Finding the strain along [111] under uniaxial stress that gives CdTe (zinc blende) a chosen volume per atom

The question is which strain along [111] under uniaxial stress brings the volume per atom of CdTe (zinc blende) to 33.929 Å³, within 0.020 Å³. Runs with PBEsol in VASP 6.6.1 are used to find it. The calculations are available only at the following settings: -3, -2, -1 and 0 %.

Starting at 0 %, the calculation returns 34.222 Å³.

It is known that stretching a crystal usually gives it more volume. With the current value too high, this fixes the side on which the next setting lies. The run at -2 % gave 33.940 Å³.

The result meets the target of 33.929 Å³ within the tolerance. No further run is needed, and the search ends after two runs.